A search was made among 12 crystals that contain sulfur for a minimum direct gap of 1.99 eV, within 0.09 eV, with each candidate calculated in turn using HSE06@PBE in GPAW. Before these calculations, the structures were relaxed with PBEsol. Values of the mean atomic mass, already known for every candidate, are given in the table below.

| candidate | structure | mean atomic mass (u) |
|---|---|---|
| SrWS4 | I4_1/a | 66.6 |
| Ga2CS | R3m | 45.9 |
| ZrHf3S8 | P-4m2 | 73.6 |
| CdHgS2 | P6_3mc | 94.3 |
| KCSN | Pbcm | 24.3 |
| Zn2Cd4SeS5 | P3m1 | 68.3 |
| K2Hg3Ge2S8 | C2 | 72.1 |
| CaCS3 | R-3c | 29.7 |
| Na3AsS4 | P-43m | 34.0 |
| Zn2InAgS4 | I-42m | 60.2 |
| CdPbS2 | R-3m | 95.9 |
| Zr3HfS8 | Pmm2 | 59.1 |

Earlier work on crystals that contain sulfur had shown a general tendency for a higher mean atomic mass to accompany a smaller minimum direct gap, and the search followed this tendency.

1. Starting with Zn2Cd4SeS5, the calculation gave 1.60 eV.
2. Being too low, the result led to the choice of Zr3HfS8, a crystal with a lower mean atomic mass of 59.1 u, which yielded 1.99 eV.

With this result the search was complete, as the crystal met the target.